Among 12 crystals of space group R3m, we look for a shear modulus of 26.67 GPa within 1.00 GPa, computing each candidate with MACE-MPA-0 in MACE.

The table below lists the mean nearest-neighbour distance of each candidate from earlier calculations.

| candidate | mean nearest-neighbour distance (Å) |
|---|---|
| Ga5P4N | 2.26 |
| Al4AsP2N | 2.22 |
| Al3Ga2Sb2As3 | 2.52 |
| Ga2In2Sb3As | 2.68 |
| NbWSiC | 2.28 |
| Al7GaNi4 | 2.45 |
| MgSnAsP | 2.52 |
| AlGa4In3As8 | 2.52 |
| SrNb3O6 | 2.16 |
| ZrVC2 | 1.97 |
| Si5Ge2C3 | 2.00 |
| Al2Ga3Sb3As2 | 2.57 |

Among crystals of space group R3m, a larger mean nearest-neighbour distance has mostly gone together with a lower shear modulus in earlier results, and the search makes use of this.

Candidate one is Al7GaNi4, which yields 48.18 GPa. To lower the result, we pick Ga2In2Sb3As, whose mean nearest-neighbour distance is larger at 2.68 Å. The calculation gives 20.87 GPa. Drawing a straight line through the last two results, we expect the target at a mean nearest-neighbour distance of about 2.63 Å. The nearest candidate left is Al2Ga3Sb3As2 (2.57 Å), which yields 26.33 GPa. With its value inside the tolerance around the target of 26.67 GPa, this crystal completes the search after three runs.